## Screening crystals that contain silicon for a target density

Which of these 10 crystals that contain silicon has a density of 5.720 g/cm³, within 0.400 g/cm³? We calculate the density one candidate at a time, using SevenNet-0 in SevenNet 0.13.0. The table lists the known mean atomic mass of each candidate.

```
candidate    structure  mean atomic mass (u)
Au6Si2B          P-62m                 138.8
Ni2Pt2SiGe3         Pm                  94.2
CdCo2Si         P4/mmm                  64.6
W3Si5Ge           Imm2                  85.0
CoPdW8Si2         P422                 141.0
HfSi2GeO8           Cm                  36.3
Sc2Al2SiO8        C2/m                  23.1
Si3Ge3N8            Cc                  29.6
CoNiPt2Si4          Pm                  77.5
SiGe3             Cmcm                  61.5
```

For crystals that contain silicon, earlier results show a trend: those with a higher mean atomic mass mostly have a higher density. The search uses this.

Run 1 is CdCo2Si. The density comes out at 8.256 g/cm³.

Above target. Next candidate: HfSi2GeO8, whose mean atomic mass is lower at 36.3 u. Result: 5.519 g/cm³.

Result accepted: HfSi2GeO8, with 5.519 g/cm³. Total: two runs.